Among 9 crystals of space group P-3m1 that contain tin, a crystal is sought whose Young's modulus equals 87 GPa to within 4 GPa. Candidates are calculated one after the other with PBEsol in VASP. Earlier calculations provide the formation energy for each candidate, as given in the following table.

```
candidate	formation energy (eV/atom)
Sn3Te2Se	-0.34
Mg2SnS3	-1.09
Ce2SnO6	-2.84
Ba3HfSn2O9	-2.72
CuAgSn2	-0.04
CuPdSn2	-0.31
BaSnP2O8	-2.43
ZnNiSn2	-0.19
Sn3TeSe2	-0.39
```

For crystals of space group P-3m1 that contain tin, earlier results indicate that the Young's modulus is mostly lower where the formation energy is higher. The choice of the next candidate follows this.

Starting with BaSnP2O8, the calculation gives a Young's modulus of 104 GPa.

As the value exceeds the target, the next candidate is chosen with a higher formation energy. This is Mg2SnS3 (−1.09 eV/atom), which yields 101 GPa.

Since the value is too high, a candidate with a higher formation energy follows, namely Sn3TeSe2 with −0.39 eV/atom. The calculation gives 77 GPa.

The search ends here without a match. Taken together with the guiding rule, the results so far place the formation energy of the wanted crystal between −1.09 eV/atom and −0.39 eV/atom, yet none of the untried candidates falls in this interval. The closest result, obtained after three runs, was that of Sn3TeSe2, at 77 GPa.